**Choice of a crystal with a prescribed maximum zone-centre phonon frequency without LO shift from crystals of three elements**

This section looks among 13 crystals of three elements for one whose maximum zone-centre phonon frequency without LO shift lies within 30.00 cm⁻¹ of 248.75 cm⁻¹. Each candidate was calculated in turn with PET-OMAD-S in UPET.

The table below lists the mean nearest-neighbour distance of each candidate, taken from earlier calculations.

\begin{tabular}{lr}
\hline
candidate & mean nearest-neighbour distance (Å) \\
\hline
Al2CdPt (P-3m1) & 2.56 \\
KYAg10 (P6/mmm) & 2.84 \\
Ga5SbN4 (I-4m2) & 2.06 \\
In5Sb4As (P4/mmm) & 3.14 \\
Ba2CaN2 (I4/mmm) & 2.41 \\
HfV3Si4 (Pmm2) & 2.52 \\
Ta3MoN4 (P-6m2) & 2.20 \\
Al6Cu2Ag (P2/m) & 2.51 \\
CoAsO3 (P4mm) & 1.88 \\
HfWO5 (I4mm) & 1.87 \\
Si8GeC7 (Pm) & 1.91 \\
Sc5GaN6 (C2/m) & 2.20 \\
TaNb5C6 (P-6m2) & 2.25 \\
\hline
\end{tabular}

Earlier results show a tendency among crystals of three elements: a larger mean nearest-neighbour distance mostly goes with a lower maximum zone-centre phonon frequency without LO shift. This served as a guide for the choice.

1. I began with CoAsO3, which gave 686.62 cm⁻¹.
2. With the result too high, a larger mean nearest-neighbour distance was called for, and HfV3Si4 (2.52 Å) came next, giving 428.72 cm⁻¹.
3. A straight line through the last two results put the target at a mean nearest-neighbour distance of about 2.97 Å. Of the remaining candidates, KYAg10 came nearest (2.84 Å) and gave 230.94 cm⁻¹.

Its value matches the target of 248.75 cm⁻¹ within the tolerance, so this is the crystal I was looking for.